The aim here is to find the biaxial strain in the (001) plane that gives FeS2 (Pnnm) a density of 5.035 g/cm³ within 0.010 g/cm³. All calculations were done with PET-OMAD-S in UPET 0.3.1. Only -2, -1, 0, +1 and +2 % can be used as settings.

I started at 0 %, which gives 5.109 g/cm³.

At this point the result was too high. It is known that stretching a crystal usually lowers its density, so the next run used +1 % and gave 5.035 g/cm³. This falls within the tolerance, which ends the search after two runs.